Using PBEsol in VASP, we determine at which biaxial strain in the (001) plane the mean nearest-neighbour distance of BaSr2Sn3O9 (P4/mmm) comes to 2.216 Å, within 0.002 Å. The data set covers the settings -1.6, -0.8, 0, +0.8 and +1.6 % and no others.

A first calculation at 0 % yields 2.205 Å.

The value so far is too low. Since stretching a crystal usually moves its atoms apart, the next setting to try is +0.8 %, which gives 2.210 Å.

A linear estimate from the last two results puts the target near +1.76 %. We run the closest available setting, +1.6 %, and obtain 2.216 Å.

With 2.216 Å at +1.6 %, the target is met, and we stop after three runs.